Candidates: 8 crystals that contain silicon. Target minimum direct gap 5.357 eV ± 0.200 eV. One calculation per candidate, LDA, GPAW. Structures relaxed beforehand with PBE. Mean atomic mass is available for every candidate:

| candidate | structure | mean atomic mass (u) |
|---|---|---|
| HfSiGe2O6 | P4/mmm | 44.78 |
| Hf2SiSnO8 | Cmm2 | 52.65 |
| SiO2 | P6_222 | 20.03 |
| Si2Ge | P3m1 | 42.93 |
| Si4GeC5 | P3m1 | 24.50 |
| SnSiO4 | I-4 | 35.13 |
| SiGe2SnO8 | P3 | 35.00 |
| SiO2 | Pbcn | 20.03 |

Previous results for crystals that contain silicon: higher mean atomic mass, mostly smaller minimum direct gap. Used to order the candidates.

First candidate: Si4GeC5. Minimum direct gap: 3.030 eV. This is too low, so the next candidate has a lower mean atomic mass: SiO2 (P6_222), with 20.03 u. It gives 5.522 eV. That meets the target of 5.357 eV, so this crystal is the one looked for. Stopped after two runs.